To find the biaxial strain in the (111) plane at which the density of ScNiSb (half-Heusler) comes to 6.51 g/cm³ (within 0.01 g/cm³), I ran PET-OMat-S calculations in UPET 0.3.1. Settings other than -0.5, 0, +0.5 and +1 % could not be run, so only those values are covered.

A first run at +0.5 % yields 6.54 g/cm³.

Given that stretching a crystal usually lowers its density and that the result is too high, +1 % is next. That run returned 6.49 g/cm³.

No setting hits the target. The target of 6.51 g/cm³ lies between the results for +0.5 % and +1 %, two neighbouring settings, but neither is within tolerance. The closest is +1 % at 6.49 g/cm³, and a straight line between the two results reaches the target at about +0.80 %.